For Si5SnC6 (C2), we look for the pressure at which the lattice parameter c comes to 6.1770 Å, allowing 0.0090 Å either way. We use PET-OMat-S in UPET for each calculation. The available settings are 0, 5, 10, 15 and 20 GPa, and runs can only be done at these values.

At 0 GPa, the first calculation gives 6.3572 Å. The current result is too high. We can use what we know, namely that pressure usually shortens the lattice parameters, to pick 5 GPa as the next setting. It gives 6.3040 Å. If we draw a straight line through the last two results, it hits the target at about 16.9 GPa. We run the nearest available setting, 15 GPa, and get 6.2131 Å. A linear estimate based on the last two runs points to about 19.0 GPa. At 20 GPa, the nearest available setting, the result is 6.1735 Å. Good, that lies within the tolerance of the target value. The search ends here.

Here are all the runs from this walkthrough, shown in the order we ran them.

| pressure (GPa) | c (Å) |
|---|---|
| 0 | 6.3572 |
| 5 | 6.3040 |
| 15 | 6.2131 |
| 20 | 6.1735 |